**Screening crystals that contain gallium for a specified maximum zone-centre phonon frequency without LO shift**

Which of 11 crystals that contain gallium has a maximum zone-centre phonon frequency without LO shift of 306 cm⁻¹, within 5 cm⁻¹? To find out, the maximum zone-centre phonon frequency without LO shift was calculated for one candidate after another with PBE+D3(BJ) in VASP.

The following table shows the mean nearest-neighbour distance of each candidate, which was obtained in earlier calculations.

```
candidate,structure,mean nearest-neighbour distance (Å)
GaSbI3Cl3,P3,2.599
GaAlAs2,P-4m2,2.455
GaInSeS,P3m1,2.508
GaIn3Te4,P3m1,2.761
ScGaO3,P3m1,1.926
Ga4TeSe2S,R3m,2.466
GaInSe2,R3m,2.572
Ga3InSe2S2,P3m1,2.452
Ga2In2TeSe3,P3m1,2.604
GaTlTeSe,P-6m2,2.653
Ga2PBr,R3m,2.501
```

Earlier results for crystals that contain gallium show that those with a larger mean nearest-neighbour distance mostly have a lower maximum zone-centre phonon frequency without LO shift, and this was used to guide the choice of candidates. I began with GaIn3Te4, which gives 237 cm⁻¹. As this is too low, a crystal with a smaller mean nearest-neighbour distance was needed, and GaTlTeSe, at 2.653 Å, gives 274 cm⁻¹. A linear estimate based on the last two results suggests a mean nearest-neighbour distance of about 2.560 Å. Of the remaining crystals, GaInSe2 (2.572 Å) lies nearest to this, and its result is 263 cm⁻¹. The rule of thumb does not work for GaInSe2, whose result moved away from the target. The mean nearest-neighbour distance is evidently not the whole story, and the search goes on. Since the result is too low, I moved to Ga2PBr, whose mean nearest-neighbour distance is smaller at 2.501 Å, and this gives 384 cm⁻¹. The last two results give a linear estimate of about 2.547 Å for the mean nearest-neighbour distance. Among those left, GaInSeS comes nearest at 2.508 Å, and its result is 306 cm⁻¹. This is within the tolerance, so this crystal is the one that was being looked for.